# Adjustment of the biaxial strain in the (001) plane to reach a chosen volume per atom for ZrHfTi2O8 (P-1)

At what biaxial strain in the (001) plane does the volume per atom of ZrHfTi2O8 (P-1) reach 11.473 Å³, to within 0.030 Å³? This is answered with a series of PBE calculations in VASP 6.6.1. No intermediate settings are available, as runs are limited to -2, -1, 0, +1 and +2 %.

The search begins with a run at 0 %. The result is 11.756 Å³. At this point the result is too high. It is known that stretching a crystal usually gives it more volume, so the search moves to -1 %, obtaining 11.609 Å³.

A straight line through the last two runs reaches the target at about -1.9 %. The nearest available setting is -2 %, which gives 11.464 Å³. As this falls within the tolerance, the search is complete after three runs.